Out of 13 crystals of three elements, I looked for one with a shear modulus of 28 GPa, within 3 GPa. Each candidate was calculated in turn using MACE-MPA-0 in MACE. Values of the volume per atom from earlier calculations are available for all the candidates and are listed in the table.

```
candidate            volume per atom (Å³)
Pt2SiGe (P2_1/m)                     15.9
MnCu3Sb2 (P4mm)                      17.0
NiIrSi2 (Pmc2_1)                     13.3
Ta2WB6 (R-3m)                         9.1
LiIn2Cu3 (P6_3/mmc)                  18.7
MgCo6Sn6 (P6/mmm)                    16.2
AlPS4 (I-4)                          23.4
GaAuTe2 (R3m)                        32.0
Al4CuIr (P4/mmm)                     16.7
Nb2Cd3P4 (P-43m)                     22.7
Zn4CuO5 (R3m)                        12.3
LaTlSe2 (R-3m)                       33.1
BaSrAl8 (C2/m)                       22.9
```

For crystals of three elements, earlier results suggest that a larger volume per atom usually goes with a lower shear modulus. This trend helped to decide which candidate to try next.

For the first candidate, Zn4CuO5, the shear modulus is 33 GPa. The value is above the target, so the next candidate has a larger volume per atom. This is NiIrSi2 (13.3 Å³), which gives 76 GPa. Contrary to the rule of thumb, NiIrSi2 is further from the target, so other factors besides the volume per atom must play a part. The search continues. Since the result is too high, I moved to LiIn2Cu3, whose volume per atom is larger at 18.7 Å³, and this gives 8 GPa. A linear estimate based on the last two results suggests a volume per atom of about 17.1 Å³. Of the remaining crystals, MnCu3Sb2 (17.0 Å³) lies nearest to this, and its result is 26 GPa. MnCu3Sb2 comes out at 26 GPa, which meets the target of 28 GPa, so four runs were enough.